# Finding the biaxial strain in the (001) plane at which HfSi2GeSn2N8 (Pm) reaches a target volume per atom

We want a volume per atom of 13.336 Å³ for HfSi2GeSn2N8 (Pm), within 0.030 Å³. The setting to change is the biaxial strain in the (001) plane. All runs are PET-OMAD-S calculations in UPET 0.3.1. Only a fixed set of settings can be used. These are -1.6, -0.8, 0, +0.8 and +1.6 %.

At 0 %, the first run gives 13.600 Å³. From physics we know that stretching a crystal usually gives it more volume. The current value is too high, so we move to -1.6 %. The result is 13.321 Å³.

The result lies within the tolerance of the target value. We stop. Between the runs, the exact value 13.336 Å³ lies at about -1.514 %.